At which strain along [010] under uniaxial stress does Co3Ni2Si10 (C2/m) reach a volume per atom of 13.123 Å³, within 0.020 Å³? We answer that by running PBE calculations in VASP. The runs are limited to -3, -1.5, 0, +1.5 and +3 %, with nothing in between.

First try: 0 %, which gives 12.942 Å³. We know that stretching a crystal usually gives it more volume. With the current value too low, the sensible next step is +1.5 %, and that gives 13.025 Å³. From a straight line through the last two runs, the target should be around +3.3 %. We run at +3 %, the nearest available setting, and get 13.119 Å³. So we're within the tolerance, and that ends the search.